At which number of layers does the band gap of LiHO (P4/nmm) reach 4.180 eV, within 0.004 eV? We answer this with calculations using PBE in CP2K 2026.2. All structures had first been relaxed with r2SCAN+D3(BJ). The properties were then calculated with another method. The available settings are 1, 2, 3 and 5 layers. Values between them cannot be run.

Starting at 1 layer, the calculation gives 4.282 eV. The result of the first run, made at the edge of the range of settings, was above the target. This leaves settings on one side only. Of these, 2 layers is run next, with the result 4.229 eV. The last step went the right way but not far enough. The next run is further on, at 3 layers. It gives 4.180 eV. No further runs are needed, because this value is within the tolerance. In total, the search took three runs.

Here are all the runs from the steps above, in the order in which they were made.

| layers | band gap (eV) |
|---|---|
| 1 | 4.282 |
| 2 | 4.229 |
| 3 | 4.180 |